This report covers a search for the biaxial strain in the (100) plane that gives ZnAlInTe2S2 (C2) a strain normal to the plane of 0.76 % within 0.20 %, based on PBEsol calculations in GPAW. Only -1.6, -0.8, +0.8 and +1.6 % are available as settings for the runs.

A first run at -1.6 % gives a value of 1.58 %. Status: the value is too high. It is known that a crystal that is stretched in a plane usually gets thinner across it. Setting +0.8 % lies on the side this indicates, and its result is -0.81 %. A straight line through the two latest points meets the target near -0.78 %, so -0.8 % is chosen. Result: 0.80 %. This is within tolerance of the target, and the search ends.

The following table records each of the runs above in the sequence in which they were made.

```
strain (%),normal strain (%)
-1.6,1.58
0.8,-0.81
-0.8,0.80
```